### Strain along [0001] under uniaxial stress as a control on the transverse strain of MgGeN2 (P3m1)

We ask at which strain along [0001] under uniaxial stress the transverse strain of MgGeN2 (P3m1) reaches 0.14 %, within 0.03 %, and answer this with PBE calculations in VASP. No settings other than -1.6, -0.8, +0.8 and +1.6 % were considered in the runs.

Starting at +1.6 %, the result is −0.27 %. The current value is too low, and the physics offers a clear guide here: a crystal that is stretched in one direction usually shrinks across it. Following this, the search turns to −0.8 %, where the value is 0.15 %.

The value falls within the tolerance, and the search stops here, having used two runs. Between the calculated points, exactly 0.14 % corresponds to roughly −0.743 %.